It is to be determined at which biaxial strain in the (0001) plane the density of Ta3SiC2 (P6_3/mmc) is 12.875 g/cm³, with a tolerance of 0.010 g/cm³. PET-OMat-S calculations in UPET are used for this. The choice of setting is confined to -1.5, -1, -0.5 and 0 %, as runs cannot be performed anywhere else.

A first run was made at -1.5 %, giving 12.951 g/cm³. The result so far is too high. Given that stretching a crystal usually lowers its density, the appropriate next setting is -0.5 %, and the value obtained with it is 12.808 g/cm³. According to a straight line through the last two points, the target lies at about -0.97 %. A run at the nearest setting, -1 %, yielded 12.879 g/cm³. The result lies within the tolerance of the target, and no further runs are made. In total, three runs were required.